**Adjusting the biaxial strain in the (110) plane to set the volume per atom of BeO (zinc blende)**

At which biaxial strain in the (110) plane does the volume per atom of BeO (zinc blende) reach 6.866 Å³, within 0.020 Å³? We answer this with a series of r2SCAN calculations in VASP 6.6.1. Only the settings -1, 0, +1 and +2 % were available for the calculations, and any answer must be drawn from them.

Starting at +2 %, the calculation returns 7.093 Å³. The value so far was too high. Because stretching a crystal usually gives it more volume, the next run used +1 %, which gave 6.979 Å³.

Drawing a straight line through the last two results places the target near 0.0 %. The run at 0 %, the nearest possible setting, gives 6.866 Å³. That is close enough to the target of 6.866 Å³, and the search is complete after three runs.